### Adjusting the biaxial strain in the (010) plane to reach a set density in B5P3N2 (Imm2)

At which biaxial strain in the (010) plane does the density of B5P3N2 (Imm2) come to 2.990 g/cm³, within 0.008 g/cm³? This was determined from PBE calculations performed in SIESTA. Runs are available at 0, +1, +2 and +3 % and at no other settings.

The first run was performed at +3 % and gave 2.939 g/cm³.

The next setting, +1 %, was selected on physical grounds: the value so far was too low, and stretching a crystal usually lowers its density. This run gave 3.043 g/cm³.

The last two results, joined by a straight line, point to about +2.0 %. A calculation at the nearest available setting, +2 %, gave 2.991 g/cm³.

With this value inside the tolerance, the search was concluded.